### Adjustment of strain along [100] under uniaxial stress to reach the required net spin moment per atom of Fe3Se4 (C2/m)

Target: a net spin moment per atom of 0.412 μB for Fe3Se4 (C2/m), tolerance 0.020 μB. Variable: strain along [100] under uniaxial stress. Calculations: PBEsol in GPAW 26.7.0. Only the settings -3, -2, -1 and 0 % can be run.

Starting at -1 %, the calculation gives 0.362 μB.

With the value too low and no direction yet known, the next setting is -3 %. Result: 0.000 μB.

Since the last step moved away from the target, the next setting is 0 %, on the other side. The result is 0.423 μB.

This satisfies the tolerance, so no further runs are needed. Total: three runs.